Using VASP 6.6.1 with PBEsol, the surface energy is calculated for one candidate at a time, to find which of 14 films with (11-20) faces has a value of 0.90 J/m², within 0.07 J/m². Earlier calculations give the mean nearest-neighbour distance for every candidate, as shown in the following table.

| candidate | crystal structure | film | mean nearest-neighbour distance (Å) |
|---|---|---|---|
| TiAl2Ni3(11-20) | P-3m1 | 8.2 Å | 2.437 |
| WSiC2(11-20) | P6_3mc | 7.7 Å | 1.893 |
| SrMgCuSb2(11-20) | P3m1 | 8.9 Å | 2.751 |
| RbGdS2(11-20) | R-3m | 8.1 Å | 2.794 |
| PtTeSe(11-20) | P3m1 | 9.9 Å | 2.497 |
| CdSnP2(11-20) | P3m1 | 4.2 Å | 2.440 |
| CoNiO2(11-20) | R-3m | 7.0 Å | 1.801 |
| Ga2In3Sb2As3(11-20) | R3m | 8.6 Å | 2.576 |
| NiPd(11-20) | WC type | 8.0 Å | 2.439 |
| AlInSbAs(11-20) | P3m1 | 8.6 Å | 2.541 |
| NiCuSb2(11-20) | P-3m1 | 4.0 Å | 2.465 |
| IrRu(11-20) | WC type | 4.1 Å | 2.474 |
| Al4CuRu(11-20) | R-3m | 6.1 Å | 2.459 |
| MnTe(11-20) | wurtzite | 4.4 Å | 2.659 |

For films with (11-20) faces, previous calculations suggest that a larger mean nearest-neighbour distance usually goes together with a smaller value of the surface energy. The search made use of this trend.

The first candidate is NiPd(11-20), and its surface energy comes out as 1.94 J/m².

The value is too high. The next choice is therefore SrMgCuSb2(11-20), which has a larger mean nearest-neighbour distance of 2.751 Å, and its result is 0.55 J/m².

A linear estimate points to a mean nearest-neighbour distance of about 2.672 Å. Among the remaining crystals, MnTe(11-20) is closest (2.659 Å). For it, 0.35 J/m² is found.

The result for MnTe(11-20) moved away from the target, against the rule of thumb, so the mean nearest-neighbour distance is not all that counts. The search goes on from here. Since the result is below the target, a crystal with a smaller mean nearest-neighbour distance is chosen next. This is PtTeSe(11-20), whose mean nearest-neighbour distance is 2.497 Å, and it gives 0.95 J/m².

The search is complete: PtTeSe(11-20) gives 0.95 J/m², after four runs in total.